We search 8 crystals of space group Pm-3 that contain iridium for one with a Young's modulus of 246 GPa, within 4 GPa, and calculate each candidate in turn with PBEsol in the unnamed plane-wave code.

Earlier calculations give the formation energy for every candidate, as the following table shows.

```
candidate  formation energy (eV/atom)
Nb6AlIr                         -0.34
IrMo7                           -0.03
IrW7                             0.01
RhIrW6                           0.01
PtIrMo6                         -0.10
Ta7Ir                           -0.22
Ta6RhIr                         -0.40
RhIrMo6                         -0.06
```

Among crystals of space group Pm-3 that contain iridium, a higher formation energy mostly goes with a higher Young's modulus, according to earlier results. This guides which candidate we try.

The first candidate is PtIrMo6, and its Young's modulus comes out as 270 GPa.

Too high, so we pick Ta7Ir, with a lower formation energy of -0.22 eV/atom, and get 249 GPa.

So this crystal is the one we look for, found after two runs.